The question is which share of Os replaced by Co gives AlOs (CsCl type) a linear thermal expansion coefficient at 300 K of 9.2 ×10⁻⁶/K, within 0.1 ×10⁻⁶/K. Runs at several settings with PBEsol in VASP 6.6.1 answer it. For reference, the available settings are 0, 25, 50, 75 and 100 %, and no others.

We begin at 0 %, which gives 7.2 ×10⁻⁶/K. Since the first run already used the outermost setting and fell short, only one side of the range is left to try. With 25 %, the value comes out at 7.6 ×10⁻⁶/K.

The last step went the right way but not far enough, so the next run is at 50 %, further on. It gives 7.8 ×10⁻⁶/K. The value moved toward the target but did not reach it. Going further, to 100 %, gives 9.2 ×10⁻⁶/K. This falls within the tolerance, so the search is complete.